Finding the pressure that gives HfZnP2 (R3m) the density we want

Suppose we want the density of HfZnP2 (R3m) to be 5.847 g/cm³, give or take 0.020 g/cm³. What pressure is needed? Calculations with PBE, using VASP, will tell us. Each calculation has to use one of the settings listed here: 0, 1, 2 and 4 GPa.

A first run at 0 GPa returns 5.519 g/cm³. With the value currently too low, we can use the fact that pressure raises the density. This points us to 2 GPa, which gives 5.687 g/cm³. The last two runs define a straight line, which crosses the target near 3.9 GPa. The closest setting on offer is 4 GPa. It gives 5.842 g/cm³. That falls within the tolerance, and the search is complete.